Mean nearest-neighbour distance of AlInP2 (P-4m2) as a function of strain along [110] under uniaxial stress: locating a target value

The question addressed here is which strain along [110] under uniaxial stress gives AlInP2 (P-4m2) a mean nearest-neighbour distance of 2.4227 Å, to within 0.0004 Å. Runs are carried out with PBEsol in VASP 6.6.1. Runs may be carried out at -1.6, -0.8, 0, +0.8 and +1.6 %, and at no other settings.

Run one is made at 0 % and gives 2.4204 Å. It is known that stretching a crystal usually moves its atoms apart. With the present value too low, the search therefore moves to +0.8 %, which returns 2.4225 Å. The result is within tolerance, which concludes the search.